For ZnPbTe2 (R-3m), the aim is a Fermi velocity of 5.64 ×10⁵ m/s, within 0.01 ×10⁵ m/s, and the quantity to be varied is the pressure. The calculations were carried out at the AM05 level in VASP. All structures had been relaxed beforehand at the r2SCAN level. Calculations are, however, available only at 0, 0.5, 1 and 1.5 GPa, so the answer must be drawn from these settings alone.

The calculation at 0 GPa returns 5.46 ×10⁵ m/s. At the extreme setting tried first, the value came out too low. This leaves only the settings on one side of it, and of these 1 GPa is the next to be tried, yielding 5.64 ×10⁵ m/s. This agrees with the target of 5.64 ×10⁵ m/s to within the tolerance, and the search ends after two runs.